Screening of crystals that contain gallium for a chosen value of the minimum direct gap

Which of 13 crystals that contain gallium reaches a minimum direct gap of 2.91 eV within 0.20 eV? I address this with rSCAN calculations in GPAW, one candidate after another. The geometries come from an earlier relaxation with PBEsol, not from the method used for the properties. For guidance, the table below gives the known mean atomic mass of each candidate.

| candidate | structure | mean atomic mass (u) |
|---|---|---|
| ScGaO3 | R3c | 32.54 |
| GaIn3SbP3 | Pmm2 | 78.61 |
| GaInSbAs | P3m1 | 95.31 |
| VGaC2 | P6_3mc | 36.17 |
| GaAlP2 | Pmn2_1 | 39.66 |
| AlGaSbAs | R3m | 73.35 |
| Sr2TaGaO6 | Fm-3m | 52.19 |
| AlGaInN3 | P3m1 | 42.26 |
| AlGa2BN4 | P-42m | 29.16 |
| GaIn2BiO6 | R3 | 60.43 |
| Sr2NbGaO6 | Fm-3m | 43.39 |
| GaCuSe2 | I-42d | 72.80 |
| AlGaAsP | R3m | 50.65 |

Earlier results for crystals that contain gallium show that those with a higher mean atomic mass mostly have a smaller minimum direct gap. I use this trend to guide the choice of the next candidate. The first candidate is Sr2NbGaO6, for which I obtain 3.82 eV. The value lies above the target, so I select Sr2TaGaO6, with a higher mean atomic mass of 52.19 u. I find 4.48 eV. The value for Sr2TaGaO6 runs against the expected trend, so I cannot rely on the mean atomic mass alone. With the result above the target, I move to GaCuSe2, whose mean atomic mass of 72.80 u is higher. The calculation gives 0.51 eV. Drawing a straight line through the two most recent results, I place the target at a mean atomic mass of about 60.34 u. Among those left, GaIn2BiO6 (60.43 u) lies nearest and gives 2.79 eV. The value agrees with 2.91 eV within the tolerance, so this crystal is the answer to the search.